# Comparing films that contain germanium against a target electron affinity

Which of 13 films that contain germanium has an electron affinity of 3.6 eV, within 0.1 eV? The electron affinity is calculated for one candidate at a time, with LDA in VASP 6.6.1.

The table lists the mean nearest-neighbour distance of each candidate, taken from earlier calculations.

```
candidate         crystal structure                   film  mean nearest-neighbour distance (Å)
GeO2(0001)                   P3_221                  9.4 Å                               1.7357
Sc2GeTe2Se2(100)               Imm2                  8.3 Å                               2.6393
Ge2Sb2Se5(010)                   Cm                  8.4 Å                               2.5972
Si2GeN4(010)                 P2_1/m                  5.9 Å                               1.6824
Mg4SiGe(101)                 P4/mmm                  7.2 Å                               2.6794
SiGeSnN4(010)                P2_1/m                  4.7 Å                               1.7662
GeSn2C(11-20)                   R3m                  5.8 Å                               2.1722
HfGeO4(100)                    Cmmm                  9.7 Å                               1.8898
Ti2Ni2SiGe(100)              Pmn2_1                  3.6 Å                               2.3051
Ge3S2O4(101)                      –  7 Å, S at the surface                               1.9382
SiGeO4(001)                 P-42_1m                 11.1 Å                               1.7848
Mg2Ge(110)             antifluorite                 13.5 Å                               2.7007
MgGeN2(100)                  Pna2_1                 13.7 Å                               1.8624
```

Within films that contain germanium, those with a larger mean nearest-neighbour distance have mostly shown a smaller electron affinity in earlier results, and this guides the search. The search begins with HfGeO4(100). Its electron affinity is 7.2 eV. To bring the value down, the search moves to a larger mean nearest-neighbour distance. With 2.7007 Å, Mg2Ge(110) is chosen, and it gives 3.7 eV. This is the crystal that was sought, and no further candidates need to be checked.